To identify the pressure giving a volume per atom of 13.4 Å³ (tolerance 0.1 Å³) for ZrGe2SnO6 (R3m), we performed PET-MAD-S 1.6 calculations in UPET at several settings. Runs are available at 0, 3, 6 and 9 GPa and at no other settings.

Starting at 0 GPa, we obtain 14.0 Å³. Given that pressure lowers the volume per atom, and that the value found so far is too high, the search continues at 3 GPa. The result there is 13.7 Å³. From the last two runs, a linear estimate puts the target at approximately 6.0 GPa. At 6 GPa, the closest available setting, the value is 13.4 Å³. This lies within the tolerance, and the search ends here.